Targeting a given bulk modulus within crystals that contain bromine

The search covers 11 crystals that contain bromine, looking for a bulk modulus of 11.46 GPa with a tolerance of 2.00 GPa. Each candidate is calculated separately with MACE-MPA-0 in MACE. Values of the mean nearest-neighbour distance, known from earlier calculations, are given for each candidate in the table below.

```
candidate             mean nearest-neighbour distance (Å)
LaYBr3Cl3 (P3)                                      2.876
Cd2Bi2S4IBr (Cm)                                    2.669
Bi4SbBrO4 (C2/m)                                    2.511
La2B4BrClO8 (P1)                                    1.680
LaYBr3Cl3 (P-6)                                     2.935
RbCuAgBr4 (P4/nmm)                                  2.721
Cs4GePb3Br12 (Im-3m)                                3.174
Bi4PBrO4 (C2/m)                                     2.412
Rb2SeBr6 (Fm-3m)                                    2.888
K3IBr2 (P-3m1)                                      3.411
InSnBrO3 (Pmmm)                                     2.154
```

Within crystals that contain bromine, those with a larger mean nearest-neighbour distance have mostly shown a lower bulk modulus in earlier results, and the selection follows this rule.

1. For Cd2Bi2S4IBr, the first candidate, the result is 23.57 GPa.
2. With the result above the target, the search moves to a larger mean nearest-neighbour distance and takes LaYBr3Cl3 (P3) (2.876 Å), which gives 18.81 GPa.
3. From a linear estimate, the target should correspond to a mean nearest-neighbour distance of about 3.196 Å. Next is Cs4GePb3Br12, whose mean nearest-neighbour distance of 3.174 Å is nearest to that, giving 20.70 GPa.
4. The result for Cs4GePb3Br12 moved away from the target, against the rule of thumb, so the mean nearest-neighbour distance is not all that matters. The search continues. The next candidate, K3IBr2, has a larger mean nearest-neighbour distance of 3.411 Å, chosen because the last result was too high. Its result is 12.22 GPa.

This crystal meets the target of 11.46 GPa, so the search ends after four runs.